At which strain along [001] under uniaxial stress does the volume per atom of SiGe (Pmma) reach 22.07 Å³, to within 0.02 Å³? Calculations with PBE in VASP 6.6.1 answer the question. The available runs cover 0, +1.2, +2.4 and +3.6 % and nothing in between.

Starting from +2.4 %, the calculation gives 22.20 Å³. So far the result is too high, and stretching a crystal usually gives it more volume. That points the search toward +1.2 %, where the value becomes 22.07 Å³. The value meets the target of 22.07 Å³ within the tolerance. The search is complete after two runs.